Among 16 crystals of space group I-4m2 that contain carbon, I search for a maximum zone-centre phonon frequency without LO shift of 587 cm⁻¹ within 50 cm⁻¹, using PET-OMAD-S in UPET for one candidate after another.

Earlier calculations provide the mean nearest-neighbour distance for each candidate, as follows.

```
candidate   mean nearest-neighbour distance (Å)
Ge2Pb3C                                  2.5485
W2Si3C5                                  1.9206
TaNb2VC4                                 2.1669
Si5C                                     2.1588
TiWC                                     2.0526
La2H2C                                   2.3607
Lu2H2C                                   2.1077
Ge2SnPb2C                                2.5064
Ge2Sn3C                                  2.4478
TiTaNb2C4                                2.1869
TiSi2C3                                  1.9158
Sc2H2C                                   2.0221
ZrTa3Si4C8                               1.9622
WMoC                                     2.0647
In2H2C                                   2.0249
Si9C                                     2.2391
```

Among crystals of space group I-4m2 that contain carbon, those with a larger mean nearest-neighbour distance have mostly shown a lower maximum zone-centre phonon frequency without LO shift in earlier results. I relied on this when selecting candidates. The first candidate is Ge2Sn3C, with a maximum zone-centre phonon frequency without LO shift of 454 cm⁻¹. The last result falls short, so I turn to Si9C, whose mean nearest-neighbour distance of 2.2391 Å is smaller. This gives 579 cm⁻¹. With this result, the search is complete. This is the crystal I was after.